Among 12 crystals that contain rhodium, we look for a Young's modulus of 218.4 GPa, give or take 9.0 GPa. The candidates are calculated one after another using PET-OMat-S in UPET 0.3.1. Earlier work has given us the volume per atom for all candidates, shown in the following table.

```
candidate,volume per atom (Å³)
AlRhRuW (P4mm),14.264
FeNiPdRh (Pmmm),13.231
CoNi2Cu3Rh2 (Fmm2),12.151
Cu2AgRh (Pmm2),14.106
Hf2GaRh (Pmmm),17.923
NaRhGe3 (I4mm),19.860
Co3Rh2Ir (Cm),12.700
NiPtRh2Pb8 (P422),23.165
AlRhRuMo (P4mm),14.162
Co2RhIr (Cm),12.590
YRh3B (Pm-3m),14.789
Al4CuRh (P4/mmm),16.731
```

In earlier results for crystals that contain rhodium, volume per atom and Young's modulus mostly move in opposite directions: a larger volume per atom tends to mean a lower Young's modulus. The search begins with NiPtRh2Pb8, which gives 55.6 GPa. The value falls short, so we look for a smaller volume per atom. Al4CuRh has 16.731 Å³ and gives 118.2 GPa. With the result below the target, the next choice is FeNiPdRh, which has a smaller volume per atom of 13.231 Å³. Its result is 212.5 GPa. That meets the target of 218.4 GPa, and this crystal is the one we were after.